Adjustment of share of Cs replaced by Rb to set the density of CsH (rock salt)

At which share of Cs replaced by Rb does the density of CsH (rock salt) come to 3.074 g/cm³, within 0.040 g/cm³? Runs with r2SCAN in GPAW were made to find out. Runs were possible only at the following settings: 0, 25, 50, 75 and 100 %.

The first run, at 75 %, gave 2.882 g/cm³. The value was too low. With only one run, the direction was unknown, so a second run followed at 25 %, giving 3.262 g/cm³. A straight line through the last two runs reached the target at about 50 %. The nearest setting available, 50 %, gave 3.074 g/cm³. This was close enough to 3.074 g/cm³, and the search was closed after three runs.